### Search over pressure for a target lattice parameter c of Sn3Se4S2 (R3)

The pressure giving a lattice parameter c of 17.5277 Å ± 0.0300 Å for Sn3Se4S2 (R3) is sought. Runs are made with PBE+D3(BJ) in Quantum ESPRESSO. The available settings are limited to 0, 0.5, 1, 1.5 and 2 GPa.

At 0 GPa, 17.7603 Å is obtained.

The value so far is too high. Since pressure usually shortens the lattice parameters, the next setting was taken on the side this indicates: 0.5 GPa, which gave 17.5452 Å.

This is within the tolerance, and the search ends.